We search for the share of Sn replaced by Ge that brings the density of ZnSn3O4 (Pmm2) to 5.52 g/cm³ within 0.04 g/cm³, using rVV10 in the unnamed plane-wave code. Runs are available at 0, 33.3, 66.7 and 100 % and at no other setting.

The search begins at 100 %, which gives 4.61 g/cm³.

Because the first run sits at an extreme setting and falls short of the target, every remaining candidate lies on one side of it. The next run uses 66.7 % and yields 4.94 g/cm³.

The last two runs define a straight line that hits the target at about 8 %. We calculate at the nearest available setting, 0 %, which gives 5.49 g/cm³.

The value is close enough to the target, so the search concludes after three runs.